### Looking among crystals that contain tungsten for a given formation energy

We want to find, among 9 crystals that contain tungsten, a crystal whose formation energy is −0.69 eV/atom, allowing 0.02 eV/atom. The formation energy is calculated for one candidate after another with r2SCAN+D3(BJ) in VASP.

Each candidate's mean atomic mass is known in advance. Here they are.

```json
[
  {"candidate": "WMoSe4", "structure": "P-6m2", "mean atomic mass (u)": 99},
  {"candidate": "Nb2WMoSe4S4", "structure": "Pm", "mean atomic mass (u)": 76},
  {"candidate": "TaWMo2S8", "structure": "Imm2", "mean atomic mass (u)": 68},
  {"candidate": "HfWSeS3", "structure": "P3m1", "mean atomic mass (u)": 90},
  {"candidate": "W2SnSe2S4", "structure": "Cm", "mean atomic mass (u)": 86},
  {"candidate": "W3MoTe6S2", "structure": "Pm", "mean atomic mass (u)": 123},
  {"candidate": "VW3S8", "structure": "Pmm2", "mean atomic mass (u)": 72},
  {"candidate": "NbW3Se2S6", "structure": "Pm", "mean atomic mass (u)": 83},
  {"candidate": "TiWSe3S", "structure": "P3m1", "mean atomic mass (u)": 83}
]
```

In earlier results for crystals that contain tungsten, the mean atomic mass and the formation energy mostly rise together: a higher mean atomic mass tends to come with a higher formation energy. This informs which candidate we take.

The first candidate is W3MoTe6S2, and its formation energy comes out as −0.34 eV/atom. Too high. The next candidate, WMoSe4, has a lower mean atomic mass of 99 u and gives −0.68 eV/atom. So this is the crystal in question, and no further candidates need to be checked.